### Worked example: searching crystals that contain mercury for a target minimum direct gap

Our goal is a crystal with a minimum direct gap of 1.69 eV, allowing 0.05 eV either way. There are 11 crystals that contain mercury to choose from, and each calculation, done with r2SCAN+D3(BJ) in VASP, covers one of them. The structures used here were relaxed beforehand with r2SCAN.

The candidates and their known mean atomic mass are as follows.

```
candidate     structure  mean atomic mass (u)
ZnAg2HgAs2S6         P1                  68.7
ZnCdHgTe3          P3m1                 126.9
ZnHgSeS             R3m                  94.3
Zn3HgSe2S2         Pmm2                  77.3
Hg2Ge2N3Cl3          R3                  69.5
HgSiO3              R32                  55.3
MgHgSe2             R3m                  95.7
Be3HgSe2S2         Pmm2                  56.2
Cd3HgSe2S2         Pmm2                  95.0
RbHgCO3F          P-6m2                  52.2
CdAg2HgAs2S6         P1                  72.6
```

Among crystals that contain mercury, a higher mean atomic mass has mostly gone with a smaller minimum direct gap in earlier results, which tells us where to look.

We start with Be3HgSe2S2, which gives 1.87 eV. Too high a result points to a higher mean atomic mass, and ZnAg2HgAs2S6, at 68.7 u, is calculated next, yielding 1.85 eV. That's above the target. Next is CdAg2HgAs2S6, whose mean atomic mass is higher at 72.6 u, and it gives 1.72 eV. This crystal meets the target, and we have found it after three runs.